The question: at which biaxial strain in the (0001) plane does the volume per atom of LiNbO3 (R3c) reach 10.31 Å³, within 0.03 Å³? We answer it with PBEsol calculations in the unnamed plane-wave code. The setting is limited to a fixed set. It can take -2, -1, 0, +1 and +2 %, and nothing in between.

At 0 %, the first run gives 10.52 Å³. The current result is too high. We know that stretching a crystal usually gives it more volume. So we move to -1 %. The result there is 10.37 Å³.

That moved toward the target but did not reach it. We continue to -2 %, which gives 10.23 Å³. The search ends without a match. The target of 10.31 Å³ falls between the results for -2 % and -1 %. These are neighbouring settings, but both miss the tolerance. We report -1 %, which gives 10.37 Å³. Linear interpolation puts the target near -1.4 %.